**Screening crystals that contain gallium for a wanted band gap**

The question for this entry: which of 11 crystals that contain gallium has a band gap of 2.223 eV, within 0.090 eV? We calculate the band gap with r2SCAN+D3(BJ) in GPAW, one candidate at a time. We did not relax the structures again here. They come from an earlier relaxation with PBE. The table below lists the mean atomic mass of each candidate, which is already known.

| candidate | structure | mean atomic mass (u) |
|---|---|---|
| Ga2PN | P3m1 | 46.11 |
| Ga4In4As3P5 | Cm | 69.86 |
| Al3Ga3Sb3As2P | P31m | 69.68 |
| GaInN2 | Pmn2_1 | 53.14 |
| GaInSb2 | P-4m2 | 107.02 |
| Al3Ga2As3P2 | Imm2 | 50.71 |
| GaN | wurtzite | 41.87 |
| SrGa2In2 | Imm2 | 91.34 |
| GaP3O9 | Cc | 23.59 |
| Ga3InSbAs3 | Pmm2 | 83.81 |
| AlGa4InN6 | Cm | 42.06 |

Among crystals that contain gallium, a higher mean atomic mass mostly goes with a smaller band gap, according to earlier results. This tells us where to look first. The first candidate is Ga2PN. Its band gap comes out as 0.000 eV. That is too low, so next we take a crystal with a lower mean atomic mass: GaP3O9, whose mean atomic mass is 23.59 u. It gives 5.548 eV. A straight line through the last two results puts the target at a mean atomic mass of about 37.09 u. Of the candidates left, GaN comes nearest (41.87 u), and it gives 2.263 eV. That is close enough to 2.223 eV, and this crystal is the one we were after.